## Dependence of the mean nearest-neighbour distance of Ga3Sb2As (Cmc2_1) on the share of Sb replaced by P

Which share of Sb replaced by P brings the mean nearest-neighbour distance of Ga3Sb2As (Cmc2_1) to 2.481 Å, within 0.008 Å, was established by successive MACE-MPA-0+D3(BJ) calculations with MACE. Only the settings 0, 25, 50, 75 and 100 % can be examined, as the runs are restricted to these values.

A first run at 50 % produces 2.426 Å.

Since the value falls short of the target and one run gives no indication of direction, the next calculation is placed at 25 %, yielding 2.477 Å.

That result falls within the tolerance, which brought the search to an end.